Search of crystals of space group P-3m1 for a crystal of given minimum direct gap

Question: which of 10 crystals of space group P-3m1 reaches a minimum direct gap of 2.697 eV, within 0.200 eV? I compute candidates one by one using SCAN in GPAW 26.7.0. The crystal structures were relaxed beforehand with r2SCAN. Known values of the mean atomic mass for the candidates:

```json
[
  {"candidate": "ZrHf2O6", "mean atomic mass (u)": 60},
  {"candidate": "Hf2TiO6", "mean atomic mass (u)": 56},
  {"candidate": "LaAl2BiO6", "mean atomic mass (u)": 50},
  {"candidate": "SrZn2As2", "mean atomic mass (u)": 74},
  {"candidate": "Sn2PbTe3", "mean atomic mass (u)": 138},
  {"candidate": "Hf2SnO6", "mean atomic mass (u)": 64},
  {"candidate": "YAl5N6", "mean atomic mass (u)": 26},
  {"candidate": "LaScAl2O6", "mean atomic mass (u)": 33},
  {"candidate": "LaYAl2O6", "mean atomic mass (u)": 38},
  {"candidate": "LaLuAl2O6", "mean atomic mass (u)": 46}
]
```

Guide for the choice: in earlier results for crystals of space group P-3m1, crystals with a higher mean atomic mass have mostly had a smaller minimum direct gap.

The search begins with Hf2TiO6, with a minimum direct gap of 2.404 eV. Too low. I pick LaAl2BiO6, with a lower mean atomic mass of 50 u, and get 2.813 eV. This crystal fits the requirement. Search complete.